# Which pressure gives the wanted band gap for AlGaIn4As6 (Cm)

Target: a band gap of 0.323 eV for AlGaIn4As6 (Cm), within 0.020 eV. The setting to vary is the pressure. All runs use RPBE in GPAW. All structures had first been relaxed with r2SCAN. Only 0, 1, 2, 3 and 4 GPa can be used. Other settings are not available for runs.

The search starts at 3 GPa. The result is 0.398 eV. The result lies above the target. A second setting is needed to see the trend. At 4 GPa, the value is 0.473 eV.

The last two runs suggest, on a straight line, a setting of about 2.0 GPa. The nearest available one is 2 GPa. At 2 GPa, the value is 0.321 eV. This lies within the tolerance. The search took three runs.